Which of 13 crystals of three elements has a Debye temperature of 250 K, within 10 K? To answer this, the Debye temperature is calculated for one candidate at a time with optB88-vdW in CP2K 2026.2.

Earlier calculations provide the mean nearest-neighbour distance of every candidate, as listed in the following table.

```
candidate,structure,mean nearest-neighbour distance (Å)
CdPb3Se4,Pm-3m,3.0867
LiAlS2,R-3m,2.4812
Na4ClF3,Pm-3m,2.5027
ZrSiS,P4/nmm,2.6207
BaTiO3,cubic perovskite,2.1822
LiTaTe2,P6_3/mmc,2.8540
SrSnO3,cubic perovskite,2.2307
TaVMo,P3m1,2.6864
LaTlTe2,R-3m,3.3230
HfPbO3,cubic perovskite,2.2391
HfGeN2,R-3m,2.2854
Al4As3P,P-43m,2.4344
In2SbAs,R3m,2.7432
```

The choice is guided by earlier results for crystals of three elements: within that group, those with a larger mean nearest-neighbour distance mostly show a lower Debye temperature.

1. The search starts with SrSnO3, which gives 530 K.
2. Since the result exceeds the target, LiTaTe2 is chosen next for its larger mean nearest-neighbour distance of 2.8540 Å. Its value is 244 K.

The crystal sought has therefore been found, after two runs.